The task was to find which of 13 crystals that contain manganese had a mean nearest-neighbour distance of 2.933 Å, within 0.040 Å. The mean nearest-neighbour distance was calculated with PET-OMat-S in UPET for one candidate at a time. The mean atomic mass of each candidate was already known and is listed in the following table.

| candidate | mean atomic mass (u) |
|---|---|
| LuScMn4O8 (C2/m) | 40.5 |
| Mn2CrSn (Heusler) | 70.1 |
| MnCoNi (P3m1) | 57.5 |
| MnFeCo (I4mm) | 56.6 |
| VMnO4 (Pmn2_1) | 28.3 |
| MnHg (CsCl type) | 127.8 |
| NaMnAsO4 (Pnma) | 31.0 |
| MnTe2 (Fd-3m) | 103.4 |
| MnAu2Sn (Heusler) | 141.9 |
| Mn4Cu (R-3m) | 56.7 |
| MnFe2Co2 (C2/m) | 56.9 |
| MnFe3Pd2Pt2 (P4mm) | 103.2 |
| MnCd (CsCl type) | 83.7 |

Among crystals that contain manganese, a higher mean atomic mass had mostly come with a larger mean nearest-neighbour distance in earlier results, so this trend was followed when picking candidates. The first candidate was LuScMn4O8, with a calculated mean nearest-neighbour distance of 2.013 Å. The value was too low. The next candidate therefore had a higher mean atomic mass: MnHg, with 127.8 u, which gave 2.885 Å. A straight line through the last two results put the target at a mean atomic mass of about 132.6 u. Of the remaining candidates, MnAu2Sn came closest, with 141.9 u, and it gave 2.907 Å. This matched the target of 2.933 Å, and the search was stopped.